### Screening films with (110) faces for a given ionisation energy

An ionisation energy of 3.85 eV, within 0.20 eV, is sought among 11 films with (110) faces. Candidates are calculated one after another with r2SCAN in GPAW. The table lists the candidates with their band gap. The values come from earlier calculations.

```
candidate,crystal structure,film,band gap (eV)
ScInN2(110),P4/mmm,4.6 Å,0.23
SiO2(110),I-42d,5.3 Å,4.97
CaBrCl(110),P2/m,7.1 Å,5.23
SrCaPCl(110),P4/mmm,15.2 Å,0.96
ZnTe(110),zinc blende,12.8 Å,2.16
CsNa2Bi(110),Heusler,5.7 Å,0.37
NaNO2(110),Imm2,6.1 Å,3.12
SrCaOsH6(110),F-43m,5.2 Å,2.46
SnO2(110),rutile,13.5 Å,1.39
NbN(110),I4_1md,5.1 Å,0.26
AgGaS2(110),I-42d,4.1 Å,2.91
```

Earlier results for films with (110) faces suggest a rule. A larger band gap mostly comes with a higher ionisation energy. Candidates were chosen with this in mind. First, SiO2(110) is tried. It gives an ionisation energy of 7.75 eV. The result is too high. The next crystal, SnO2(110), has a smaller band gap of 1.39 eV. It yields 7.83 eV. SnO2(110) does not follow the rule of thumb. Its result lies further from the target. Other factors besides the band gap play a part. The search continues. Since the value exceeded the target, ScInN2(110), with its smaller band gap of 0.23 eV, was taken next, giving 3.85 eV. This crystal is the one sought. The search needed three runs in total.